Finding the biaxial strain in the (001) plane at which Al2CdTe2Se2 (C2) reached a chosen strain normal to the plane

This search looked for the biaxial strain in the (001) plane that gave Al2CdTe2Se2 (C2) a strain normal to the plane of 1.3 %, within 0.3 %. The strain normal to the plane was calculated with SevenNet-0, using SevenNet. Because runs were possible at -3, -1.5, +1.5 and +3 % only, the search was restricted to this set of settings.

At +1.5 %, the first calculation gave −1.1 %.

At this point the value was too low. From physics, a crystal that is stretched in a plane usually gets thinner across it. Following this, −3 % was run next and gave 3.0 %.

From a straight line through the two most recent runs, the target lay at about −1.1 %. The next run was made at −1.5 %, the nearest available setting, and gave 1.3 %.

This was within the tolerance of the target, so the search ended.